**Finding the share of Te replaced by Se that gives Cd2Pb3Te5 (C2/m) a chosen lattice parameter c**

In this part I wanted to find out at which share of Te replaced by Se the lattice parameter c of Cd2Pb3Te5 (C2/m) reaches 10.04 Å, within 0.03 Å. To answer this I ran calculations with SevenNet-0 in SevenNet 0.13.0. The settings available to me were 0, 20, 60, 80 and 100 %, and no others.

I started at 20 % and got 9.97 Å. The first result was too low. To see which direction would bring it up, I also calculated at 0 % and got 10.04 Å. Because this result is within the tolerance of the target, I did not need any further runs.